The task: among 12 crystals of space group C2/m, find a crystal with a volume per atom of 9.9 Å³, within 0.2 Å³. LAMMPS 22 Jul 2025 with rigid-ion Morse calculates one candidate after another. The table below lists the mean atomic mass of each candidate, which is already known:

```
candidate     mean atomic mass (u)
Ti2SiGeO8                     27.0
Al2O3                         20.4
Sr4GeSnO8                     47.8
Mg3MnO4                       24.0
SiGeO4                        27.5
GeO2                          34.9
BaCa3O4                       40.2
ZnNi4O5                       38.0
CaZn3O4                       37.5
Mg2Zn2SiSnO8                  32.4
Sr2ZrSnO6                     48.1
Mg4ZrGeO8                     27.8
```

Earlier results for crystals of space group C2/m show that those with a higher mean atomic mass mostly have a larger volume per atom, and this guides the choice of the next candidate.

For CaZn3O4, the first candidate, the calculated volume per atom is 10.3 Å³. The result lies above the target. We therefore turn to GeO2, whose mean atomic mass of 34.9 u is lower, and obtain 9.9 Å³. So the search ends here, with the crystal it looks for.